Searching among crystals of four elements for a crystal with a chosen formation energy

Which of 13 crystals of four elements has a formation energy of −2.9838 eV/atom, to within 0.1000 eV/atom? The formation energy is calculated for one candidate after another with PBEsol in VASP. The table gives the known mean atomic mass of every candidate.

<table>
<tr><th>candidate</th><th>structure</th><th>mean atomic mass (u)</th></tr>
<tr><td>AlCuSO</td><td>R3m</td><td>35</td></tr>
<tr><td>AlGa3Sb3N</td><td>Pmm2</td><td>77</td></tr>
<tr><td>GaAuNCl</td><td>R3m</td><td>79</td></tr>
<tr><td>Ba2LuRuO6</td><td>Fm-3m</td><td>65</td></tr>
<tr><td>Fe3Ni4Pd3Pt2</td><td>P2/m</td><td>93</td></tr>
<tr><td>Pd7PtSi4Ge4</td><td>Pm</td><td>84</td></tr>
<tr><td>ScTlAg2S4</td><td>I-4</td><td>74</td></tr>
<tr><td>InHgSnO4</td><td>Pmc2_1</td><td>71</td></tr>
<tr><td>Ge4Bi3SbTe10</td><td>Pm</td><td>129</td></tr>
<tr><td>Al2Ga3Sb3P2</td><td>Imm2</td><td>69</td></tr>
<tr><td>ScAl2GaO6</td><td>R32</td><td>26</td></tr>
<tr><td>MgVSbO6</td><td>Cm</td><td>33</td></tr>
<tr><td>NiCu4AgSn2</td><td>R3m</td><td>82</td></tr>
</table>

Earlier results for crystals of four elements show that those with a higher mean atomic mass mostly have a higher formation energy. This guides the choice among the candidates.

1. The search begins with Al2Ga3Sb3P2, which gives −0.1996 eV/atom.
2. Too high. Next is ScAl2GaO6, whose mean atomic mass of 26 u is lower, with a result of −2.9236 eV/atom.

Being within the tolerance, this crystal concludes the search.